At which biaxial strain in the (100) plane does the density of Ba2ZrSnO6 (P4/mmm) reach 6.54 g/cm³, within 0.02 g/cm³? Calculations with rigid-ion Morse in LAMMPS are used to find it. No settings other than -1.5, 0, +1.5 and +3 % can be run.

A first calculation at 0 % yields 6.68 g/cm³. The search moves to +1.5 %, because the value is too high and stretching a crystal usually lowers its density. At +1.5 % the result is 6.54 g/cm³. This matches the target within tolerance. Two runs in total.